## BP (zinc blende): choice of pressure for a target minimum direct gap

At what pressure does the minimum direct gap of BP (zinc blende) reach 3.44 eV, within 0.01 eV? Calculations with PBEsol in Elk 10.4.9 answer this. The settings that can be computed are 0, 3, 6 and 12 GPa.

First run: 3.38 eV at 0 GPa. An extreme setting was tried first. The value it gave was too low. Only one direction is left open. With 3 GPa, the value is 3.41 eV. By a straight line through the last two results, the target lies at about 6.0 GPa. 6 GPa is the nearest setting that can be used. It gives 3.44 eV. That is within the allowed distance from 3.44 eV. The search is complete.